## Required pressure for a given volume per atom of Sb2Te3 (R-3m)

I want to know at what pressure the volume per atom of Sb2Te3 (R-3m) comes to 30.7 Å³, within 0.2 Å³, and I determine this from r2SCAN+rVV10 calculations run in VASP. The settings open to me are 0, 1.5, 3 and 6 GPa. Nothing in between can be run.

Starting point: 6 GPa, with a result of 29.1 Å³. The value so far is too low. Since pressure lowers the volume per atom, I moved to 1.5 GPa, which gave 31.6 Å³. A linear estimate from the last two points puts the target near 3.1 GPa. I ran the closest setting, 3 GPa, and got 30.6 Å³. That is within tolerance, so I stopped there.